The target is a Grüneisen parameter of 0.666 ± 0.100. Among 12 crystals with the hcp structure, candidates are calculated one by one using PET-OMAD-S (UPET).

For each candidate, the shear modulus is available from earlier calculations and is given in the table below.

\begin{tabular}{lr}
\hline
candidate & shear modulus (GPa) \\
\hline
Sr & 6.2 \\
Zr & 28.7 \\
Na & 2.7 \\
Be & 133.7 \\
Ru & 191.7 \\
Tc & 103.5 \\
Pb & 7.5 \\
Ir & 178.5 \\
Ag & 40.9 \\
Lu & 27.2 \\
Ba & 4.4 \\
Y & 21.5 \\
\hline
\end{tabular}

Candidates are ordered using a trend found earlier for crystals with the hcp structure, in which a higher shear modulus mostly goes with a larger Grüneisen parameter.

1. The search starts with Pb: 3.008.
2. Since the result is too high, the next candidate has a lower shear modulus. Ba, with 4.4 GPa, gives 0.624.

With this result, the crystal matching the target of 0.666 is found.